Looking for a crystal with a chosen minimum direct gap among crystals that contain lead

My aim was to find a crystal among 11 crystals that contain lead with a minimum direct gap of 1.4 eV, allowing a deviation of 0.1 eV. Each candidate was calculated separately with LDA in SIESTA.

Before calculating anything, I listed the known mean atomic mass of every candidate.

```
candidate            mean atomic mass (u)
Pb3SeO6 (Cmcm)                       79.7
HfTiPb2O6 (I4mm)                     73.7
Ba2TiPbO6 (Fm-3m)                    62.6
Zn2Hg3Pb3Se8 (Cmm2)                 124.1
Pb2SeS (P4/nmm)                     131.4
Pb8Se5S3 (P2/m)                     134.3
SiSnPbO6 (P2)                        50.0
CaTi2PbO6 (P4/mmm)                   43.9
MgPbSeS (P3m1)                       85.6
PbTe (P6_3/mmc)                     167.4
CaPbSe2 (R-3m)                      101.3
```

Earlier results for crystals that contain lead show that those with a higher mean atomic mass mostly have a smaller minimum direct gap. I used this to guide my choice.

The search started with Pb2SeS, whose minimum direct gap turned out to be 0.2 eV. To bring the result up, I went to Ba2TiPbO6, which has a lower mean atomic mass (62.6 u). Its result was 1.5 eV. That meets the target of 1.4 eV within the tolerance, so this is the crystal I wanted, found after two runs.